The question in this section is which of 10 crystals that contain magnesium has a density of 4.5 g/cm³, to within 0.2 g/cm³. The density was calculated one candidate at a time with r2SCAN in VASP 6.6.1.

For each candidate, the known mean atomic mass is shown in the table below.

| candidate | mean atomic mass (u) |
|---|---|
| MgPt (CsCl type) | 109.69 |
| MgZnPI (Pmm2) | 61.89 |
| MgIn3 (Cu3Au type) | 92.19 |
| MgCd2Te3 (P6_3mc) | 105.32 |
| MgS (R3m) | 28.18 |
| Mg3Zn2CdO6 (Pm) | 34.34 |
| Mg5ZnCdSe7 (Imm2) | 60.87 |
| MgZn3Te4 (P-43m) | 91.36 |
| MgZnMo2O8 (P2) | 34.13 |
| CaMgSi (half-Heusler) | 30.82 |

In earlier results for crystals that contain magnesium, the mean atomic mass and the density mostly rise together, with a higher mean atomic mass going with a higher density, and this guided the choice. I began with CaMgSi, which gives 2.0 g/cm³. The result falls short of the target, so Mg5ZnCdSe7 was chosen for its higher mean atomic mass (60.87 u). It gives 4.9 g/cm³. Since the result is too high, I moved to Mg3Zn2CdO6, whose mean atomic mass is lower at 34.34 u, and this gives 4.6 g/cm³. Since this is within the tolerance, the search ended here with the crystal that was being looked for, having needed three runs.